Aim of this series: pick out, from 13 point defects in crystals that contain tin, a crystal with a change in volume per atom of -1.287 % within 0.200 %, calculating one candidate at a time with PBE+D3(BJ) in VASP 6.6.1.

Known from previous calculations, the distance to the site's neighbours of the candidates was as follows.

| candidate | crystal structure | defect | mean distance to neighbours (Å) |
|---|---|---|---|
| Sn2SeS3 | P3m1 | 16.7% Bi | 3.11 |
| SnPbI4 | R-3m | 6.25% Te | 3.11 |
| GeSn3Se8 | P-3m1 | Ga-doped, cell of 36 atoms | 2.62 |
| SnSeS | Cm | Br-doped, cell of 24 atoms | 2.89 |
| HfSn3Se8 | P2/m | S-doped, cell of 24 atoms | 2.61 |
| ReSnS4 | P-6m2 | Cl-doped, cell of 24 atoms | 2.68 |
| HfSnSeS3 | P3m1 | Nb-doped, cell of 24 atoms | 2.56 |
| Sn3Se2S4 | P-3m1 | Ga-doped, cell of 36 atoms | 2.52 |
| TiSn2Se4S2 | P3m1 | 12.5% Nb | 2.49 |
| ZnSnSe2 | R3m | Br-doped, cell of 28 atoms | 2.93 |
| ZrSnSeS3 | P3m1 | Bi-doped, cell of 24 atoms | 2.71 |
| HfSnTeSe3 | P3m1 | 3.7% Cl | 2.82 |
| Sn2TeS3 | P3m1 | I-doped, cell of 24 atoms | 3.12 |

Guide for the choice: in earlier results for point defects in crystals that contain tin, those with a larger distance to the site's neighbours mostly also had a larger change in volume per atom. Run 1 was on Nb-doped HfSnSeS3. The change in volume per atom came to -2.230 %. The last result was below the target. Next was Cl-doped ReSnS4, chosen for its larger distance to the site's neighbours of 2.68 Å, and it gave 1.145 %. From a straight line through the last two points, the target lay at a distance to the site's neighbours of about 2.59 Å. S-doped HfSn3Se8, at 2.61 Å, was the closest match left, and it gave -0.695 %. Stopped the search after three runs. The results and the search rule placed the distance to the site's neighbours of the wanted crystal between 2.56 Å and 2.61 Å. No remaining candidate had a distance to the site's neighbours in that range. The closest was S-doped HfSn3Se8, with -0.695 %.